To find the strain along [0001] under uniaxial stress for which the mean nearest-neighbour distance of Y3InN4 (R-3m) equals 2.3741 Å within 0.0005 Å, we run a series of LDA calculations in SIESTA 5.4.2. The choice is restricted to the settings -2.4, -1.6, -0.8 and 0 %, since runs are possible at these values only.

Our first run is at 0 % and gives 2.3808 Å.

So far the value is too high. Since stretching a crystal usually moves its atoms apart, the next run moves to the side that this points to, with −1.6 %, and gives 2.3740 Å.

That is within the tolerance, so the search stops here.